The biaxial strain in the (010) plane at which HfSi2GeO8 (Pm) attains a band gap of 2.09 eV, within 0.01 eV, is sought through calculations with PBEsol in Quantum ESPRESSO 7.5. The runs are restricted to -1.5, 0, +1.5 and +3 %.

At 0 % the result is 1.97 eV. As the value is too low and the trend unknown, a second run at +3 % yields 1.81 eV. A linear estimate places the target at about -2.2 %. The run at the nearest setting, -1.5 %, yields 2.09 eV. The target of 2.09 eV is thus met within the tolerance.